The density of MgGeN2 (P3m1) as a function of share of Ge replaced by Si

At which share of Ge replaced by Si does the density of MgGeN2 (P3m1) reach 3.145 g/cm³, within 0.080 g/cm³? We answered this with calculations using PBE in SIESTA. Calculations are available only at 0, 33.3, 66.7 and 100 %, so the answer is limited to these settings.

At 33.3 %, the starting point, the result is 3.765 g/cm³.

Since the value is too high and one run cannot tell which way to go, we checked 0 % as well and found 4.103 g/cm³.

From a straight line through the two latest points, the target should lie at about 94 %. The closest setting, 100 %, gives 2.969 g/cm³.

With the target between the values at 33.3 % and 100 %, we tried 66.7 %, between the two, which yields 3.387 g/cm³.

No setting meets the tolerance. The target of 3.145 g/cm³ lies between the results at the neighbouring settings 66.7 % and 100 %, but neither is close enough. The nearest is 100 %, with 2.969 g/cm³, and a straight line between the two results reaches the target at about 86 %.